We look for the share of Ni replaced by Pt at which LaNi5 (P6/mmm) has a density of states near the Fermi level of 1.077 states/eV per atom, within 0.010 states/eV per atom, using PBEsol calculations in CP2K. Calculations are available only at the following settings: 0, 20, 80 and 100 %.

The first run, at 100 %, gives 0.678 states/eV per atom.

Starting at an extreme setting gave a value below the target. The remaining candidates therefore all lie on one side, and 80 % is tried next. The result is 0.817 states/eV per atom.

A straight line through the last two runs reaches the target at about 43 %. The nearest available setting is 20 %, which gives 1.049 states/eV per atom.

Continuing in the same direction, the run at 0 % yields 1.080 states/eV per atom.

After four runs, the setting 0 % gives 1.080 states/eV per atom and meets the target of 1.077 states/eV per atom.